Among 11 crystals that contain scandium, we looked for a crystal whose volume per atom came to 23.3 Å³, to within 0.5 Å³, running r2SCAN in VASP for one candidate at a time. This was the mean atomic mass we already knew for each candidate:

\begin{tabular}{lrr}
\hline
candidate & structure & mean atomic mass (u) \\
\hline
Sc4AlGa2BN8 & P1 & 29 \\
Sc3AlInN5 & Cm & 35 \\
LuScAl2Se6 & P2\_1/c & 75 \\
ScTaS2 & P-6m2 & 73 \\
YScGaN3 & P3m1 & 41 \\
ScTaPb2S6 & Fm-3m & 83 \\
Sc2AlB5N8 & Cm & 18 \\
ScGaO3 & R-3 & 33 \\
ScPb2BiO6 & Amm2 & 76 \\
Sr2ScRuO6 & C2/m & 42 \\
YSc2InN4 & P4/mmm & 44 \\
\hline
\end{tabular}

Earlier results for crystals that contain scandium showed that those with a higher mean atomic mass mostly had a larger volume per atom. We used that to guide the choice.

The search began with YSc2InN4, at 12.7 Å³. Since the result was below the target, we moved to a higher mean atomic mass and took ScTaPb2S6 (83 u), which gave 23.3 Å³. That result met the target, and we were done after two runs.